The task is to identify, among 11 crystals that contain gallium, one with a band gap of 1.580 eV within 0.090 eV. Calculations with r2SCAN in VASP 6.6.1 are carried out for one candidate at a time. Prior to these calculations, the crystal structures had been relaxed with PBEsol. The known values of mean atomic mass for the candidates are collected in the table below.

| candidate | mean atomic mass (u) |
|---|---|
| AlGa2InP4 (Cm) | 50.6 |
| AlGa4InAs6 (Cm) | 72.5 |
| Al3GaSbAs3 (Ima2) | 62.1 |
| Al2GaInN4 (Pm) | 36.8 |
| GaSb3As3P (Pmm2) | 86.3 |
| Al2Ga3Bi2As3 (R3m) | 90.6 |
| Ga2InBN4 (Cm) | 40.1 |
| Al3GaAg4Te4Se4 (C2) | 88.0 |
| Al2GaBN4 (Pm) | 23.8 |
| YGaFe3Bi (P-6m2) | 89.2 |
| Ti3GaN4 (P3m1) | 33.7 |

Within crystals that contain gallium, earlier results suggest that the band gap is mostly smaller where the mean atomic mass is higher. The candidates are chosen with this in mind. The first candidate is Al3GaSbAs3, whose band gap comes out as 0.864 eV. Since the value falls short of the target, the next candidate was chosen with a lower mean atomic mass. This is AlGa2InP4, at 50.6 u, and the result was 1.605 eV. As this agrees with the target of 1.580 eV, the crystal in question is the one sought, found after two runs.